The question is this. At which pressure does the lattice parameter b of NiPtSi2 (Pmc2_1) reach 5.77 Å, within 0.01 Å? Calculations with r2SCAN in the unnamed plane-wave code will answer it. The choice of setting is limited. A run can be made at 0, 5, 10 and 15 GPa only.

The search starts at 0 GPa, which gives 5.81 Å.

The current value is too high. We recall that pressure usually shortens the lattice parameters. This points to 10 GPa as the next setting, and the calculation gives 5.72 Å.

A straight line through the two latest results suggests about 4.4 GPa. Since 5 GPa is the nearest setting, we run there. It gives 5.76 Å.

The target of 5.77 Å is thus met. The search required three runs.